## Which strain along [0001] under uniaxial stress gives Mg2ZnCd4Se7 (R3m) the wanted mean nearest-neighbour distance

The question here is which strain along [0001] under uniaxial stress brings the mean nearest-neighbour distance of Mg2ZnCd4Se7 (R3m) to 2.5803 Å, within 0.0007 Å. I ran PBEsol in VASP to find it. The available runs cover 0, +1, +2 and +3 % and nothing in between.

The first run, at +1 %, gives 2.5711 Å. At this point the value was too low, and it is known that stretching a crystal usually moves its atoms apart. Following that, I tried +3 %, which gave 2.5801 Å. This result meets the target within the tolerance, and two runs were enough.